**Biaxial strain in the (100) plane as a control on the density of AlGaIn2As4 (Pmm2)**

At which biaxial strain in the (100) plane does the density of AlGaIn2As4 (Pmm2) reach 4.860 g/cm³, within 0.005 g/cm³? I answer this question with calculations using PET-OMat-S in UPET 0.3.1. Calculations are available only at the following settings: 0, +0.5, +1 and +1.5 %.

I started the search at 0 %, where the value comes out as 4.897 g/cm³.

It is known that stretching a crystal usually lowers its density. With the current value too high, this points me towards +1 %, where the result is 4.829 g/cm³.

On a linear estimate from the last two runs, the target lies at about +0.54 %. The next run was therefore at +0.5 %, which is as close as the settings allow, and it gives 4.863 g/cm³.

That is close enough to 4.860 g/cm³, and the search is complete.